Calculations with PBEsol in the unnamed code are made for one candidate at a time to find which of 8 crystals of space group Pmma that contain nitrogen has a density of 12.5 g/cm³ to within 0.2 g/cm³.

Values of mean atomic mass, available for all candidates, are given in the following table.

```
candidate  mean atomic mass (u)
ZrTaN2                       75
TaMoN2                       76
LaZrNO2                      55
ZrMoN2                       54
LaHfNO2                      73
ZrHfTiAlN                    72
TaNbN2                       75
LaTiNO2                      47
```

Earlier results for crystals of space group Pmma that contain nitrogen show that those with a higher mean atomic mass mostly have a higher density. This guides the choice of candidates.

1. Starting with LaZrNO2, the calculated density is 6.5 g/cm³.
2. The result is too low. ZrTaN2, with a higher mean atomic mass (75 u), follows and gives 11.3 g/cm³.
3. Too low. Moving to a higher mean atomic mass, TaMoN2 (76 u) is calculated and yields 12.5 g/cm³.

The value agrees with 12.5 g/cm³ within tolerance, which identifies this crystal as the one being searched for.